Here we go through 11 tin-doped crystals that contain nitrogen, calculating the change in volume per atom of one at a time with MACE-MPA-0+D3(BJ) in MACE, until one reaches 1.24 % within 0.10 %. The table below lists the distance to the site's neighbours of each candidate, taken from earlier calculations.

```
candidate   crystal structure                                                             defect  mean distance to neighbours (Å)
MgSiN2                 Pna2_1                                         Sn-doped, cell of 32 atoms                           2.0333
YSc4N5                   C2/m                                         Sn-doped, cell of 30 atoms                           2.2719
AlGa3In2N6                 Cm                                         Sn-doped, cell of 24 atoms                           2.0805
Al2GaInN4                 I-4                                         Sn-doped, cell of 32 atoms                           2.0751
Sc3AlN4                  R-3m                                         Sn-doped, cell of 32 atoms                           2.1900
YSc3Al2N6                  C2                                         Sn-doped, cell of 36 atoms                           2.2401
Al4Ga2P3N3               P3m1                                         Sn-doped, cell of 48 atoms                           2.4351
Y3InN4                   R-3m                                         Sn-doped, cell of 32 atoms                           2.3312
ScAlGa2N4               P-42m                                         Sn-doped, cell of 32 atoms                           2.0899
GaInN2                    R3m                                         Sn-doped, cell of 28 atoms                           2.1199
ScAl2InN4                 I-4  Sn-doped, −1% biaxial strain in the (001) plane, cell of 32 atoms                           2.1077
```

In earlier results for tin-doped crystals that contain nitrogen, a larger distance to the site's neighbours usually came with a smaller change in volume per atom. The search makes use of this. The first candidate is Sn-doped MgSiN2, and its change in volume per atom comes out as 3.94 %. We need a lower value, so we choose Sn-doped YSc4N5 with its larger distance to the site's neighbours of 2.2719 Å. It gives -0.04 %. A straight line through the last two points reaches the target at a distance to the site's neighbours near 2.1952 Å. The best match left is Sn-doped Sc3AlN4, with a distance to the site's neighbours of 2.1900 Å, which gives 2.14 %. From the last two results, a linear estimate suggests a distance to the site's neighbours of about 2.2238 Å. We take Sn-doped YSc3Al2N6, the nearest remaining crystal at 2.2401 Å, and get 1.31 %. So this is the crystal that matches the target of 1.24 %, and the search ends.